Task: find which of 12 crystals that contain gallium has an effective hole mass of 1.457 mₑ, within 0.050 mₑ. The effective hole mass is calculated for one candidate at a time with r2SCAN+D3(BJ) in VASP. The structures were relaxed beforehand with PBE+D3(BJ).

The minimum direct gap of every candidate is known from earlier calculations and is listed below.

| candidate | structure | minimum direct gap (eV) |
|---|---|---|
| GaIn3Se2S2 | P3m1 | 0.855 |
| GaInSeS | P6_3mc | 0.998 |
| GaIn3Se4 | P3m1 | 0.732 |
| GaInSeS | R3m | 1.186 |
| GaInS2 | R3m | 1.374 |
| Al2GaBN4 | Pmm2 | 2.874 |
| GaInSe2 | P-3m1 | 0.856 |
| Ga4In4Se5S3 | P3m1 | 1.016 |
| Ca3Ga2Cl2O5 | I4/mmm | 4.075 |
| Sr3Ga2Cl2O5 | I4/mmm | 3.127 |
| AlGaIn4Se3S3 | Cm | 1.774 |
| Ga2TeSe | P3m1 | 0.716 |

For crystals that contain gallium, the effective hole mass is mostly larger where the minimum direct gap is larger, according to earlier results. The next candidate is chosen on this basis.

First, Ga4In4Se5S3 is calculated. Its effective hole mass is 0.302 mₑ.

Since the value is too low, the next candidate is Sr3Ga2Cl2O5, whose minimum direct gap is larger (3.127 eV). Result: 1.494 mₑ.

This is the crystal being looked for. The search ends after two runs.